The aim is to find the pressure at which Ba2Ag2SeC (P-6m2) attains a lattice parameter c of 9.0311 Å, to within 0.0200 Å. Calculations with PET-MAD-S 1.6 in UPET provide the answer. Only the settings 0, 0.5, 1 and 1.5 GPa enter the calculations, so the answer must come from among them.

Starting at 0 GPa, we find 9.1679 Å. The current result is too high, and pressure usually shortens the lattice parameters. The next run therefore uses 0.5 GPa and yields 9.0399 Å. With this result inside the tolerance, the search concludes.